For BiSbTe2O2 (Cmmm), the pressure is sought at which the density equals 7.51 g/cm³ to within 0.03 g/cm³. The runs were made in UPET with PET-OMat-S. For this question, results can be obtained at 0, 1.5, 3, 4.5 and 6 GPa only.

A first run was made at 0 GPa, giving 7.05 g/cm³.

It is known that pressure raises the density. As the current value is too low, 1.5 GPa is chosen for the next run, and a value of 7.22 g/cm³ is obtained.

According to a straight line through the last two points, the target lies at about 4.1 GPa. A run at the nearest setting, 4.5 GPa, yielded 7.51 g/cm³.

The result lies within the tolerance of the target, and no further runs are made. In total, three runs were required.